Tuning the volume per atom of GaAgSe2 (I-42d): a search over biaxial strain in the (001) plane

The aim is to find the biaxial strain in the (001) plane at which the volume per atom of GaAgSe2 (I-42d) reaches 25.80 Å³, to within 0.03 Å³. This is determined from calculations with PBE in GPAW. Calculations are available only at -3.6, -2.4, -1.2 and 0 %.

The initial calculation, at −3.6 %, returns 25.19 Å³. At this stage the result is too low. It is known that stretching a crystal usually gives it more volume, so the search moved to −1.2 %, which gave 25.63 Å³. The last two runs, joined by a straight line, reach the target at approximately −0.3 %. The next run is therefore at 0 %, which gives 25.82 Å³. That is close enough to the target of 25.80 Å³, and the search stops after three runs.